## The defect formation energy as a search criterion across silicon vacancies in crystals that contain tin

This search covers 9 silicon vacancies in crystals that contain tin. We seek a defect formation energy of 3.0 eV within 0.3 eV. Each candidate is calculated in turn with PBEsol in the unnamed code.

Known values of outward shift of the neighbours from earlier calculations:

<table>
<tr><th>candidate</th><th>crystal structure</th><th>defect</th><th>mean outward shift of neighbours (Å)</th></tr>
<tr><td>Si4SnC5</td><td>Cm</td><td>Si vacancy (site 1 of 4), cell of 29 atoms</td><td>0.2</td></tr>
<tr><td>Si3Sn</td><td>R-3m</td><td>Si vacancy (next to 4 Si), cell of 31 atoms</td><td>-0.2</td></tr>
<tr><td>Si3SnC4</td><td>P3m1</td><td>Si vacancy (site 2 of 3), −1.5% biaxial strain in the (0001) plane, cell of 31 atoms</td><td>0.2</td></tr>
<tr><td>SiGeSn</td><td>P3m1</td><td>Si vacancy (next to 3 Si and 1 Sn), cell of 23 atoms</td><td>-0.5</td></tr>
<tr><td>Si5Sn3</td><td>P1</td><td>Si vacancy (site 1 of 5), cell of 31 atoms</td><td>-0.4</td></tr>
<tr><td>Si4GeSnC4</td><td>I-4</td><td>Si vacancy, cell of 39 atoms</td><td>0.0</td></tr>
<tr><td>CdSiSnO5</td><td>C2/c</td><td>Si vacancy, cell of 47 atoms</td><td>-0.1</td></tr>
<tr><td>Si4GeSn5</td><td>R3m</td><td>Si vacancy (next to 3 Ge and 1 Sn), cell of 29 atoms</td><td>-0.5</td></tr>
<tr><td>Si5GeSnC</td><td>Cm</td><td>Si vacancy (site 4 of 5), cell of 31 atoms</td><td>-0.5</td></tr>
</table>

For silicon vacancies in crystals that contain tin, outward shift of the neighbours and defect formation energy mostly rise together in earlier results. A larger outward shift of the neighbours therefore suggests a higher defect formation energy.

For the Si vacancy in Si4GeSnC4, the first candidate, the defect formation energy is 3.6 eV.

Since the value is too high, we try the Si vacancy in Si3Sn. Its outward shift of the neighbours of -0.2 Å is smaller. The result is 3.1 eV.

This crystal is the one sought, and the search stops.